### Finding a match for a specified Young's modulus among crystals of space group Pnnm

To find a crystal among 12 crystals of space group Pnnm whose Young's modulus equals 44.8 GPa within 10.0 GPa, we calculated the Young's modulus candidate by candidate using PBEsol in VASP.

The candidates and their volume per atom, taken from earlier calculations, are summarised in the following table.

| candidate | volume per atom (Å³) |
|---|---|
| InSe | 25.51 |
| SrCl2 | 32.56 |
| CaBr2 | 31.94 |
| FeTe2 | 20.37 |
| FeAs2 | 14.70 |
| CuSe2 | 18.87 |
| RuSb2 | 21.00 |
| RuSe2 | 17.97 |
| AlS | 22.57 |
| CoSe2 | 16.44 |
| FeS2 | 13.01 |
| OsS2 | 15.29 |

Among crystals of space group Pnnm, earlier results indicate that a larger volume per atom is mostly accompanied by a lower Young's modulus. This relation was used to select the next candidate. We began with CuSe2, for which the calculation yields 77.6 GPa. As the value lies above the target, the search continued with FeTe2, which has a larger volume per atom of 20.37 Å³ and gives 196.9 GPa. Against the rule of thumb, FeTe2 yields a value further from the target, so the volume per atom alone cannot account for the trend. We continued with the candidates still left. As the value lies above the target, the search continued with InSe, which has a larger volume per atom of 25.51 Å³ and gives 49.0 GPa. The crystal thus meets the target of 44.8 GPa within the tolerance and is the one the search was aimed at.